## Setting the distance to the site's neighbours of Ca3InO (Pm-3m) by varying the share of Ca replaced by Na

Sought: the share of Ca replaced by Na that brings the distance to the site's neighbours of Ca3InO (Pm-3m) to 2.7008 Å, within 0.0200 Å. Each run uses MACE-MPA-0 in MACE. Runs are restricted to 0, 4.17, 8.33 and 16.67 %, and the search is confined to these settings.

Starting at 16.67 %, the result is 2.7761 Å. The search began at the limit of the available settings, and the result there was too high. With only one direction left open, the next run took 4.17 % and returned 2.6074 Å. Drawing a straight line through the last two results puts the target near 11.1 %. The run at 8.33 %, the nearest setting, gives 2.7064 Å. This is within the tolerance. The search is complete after three runs.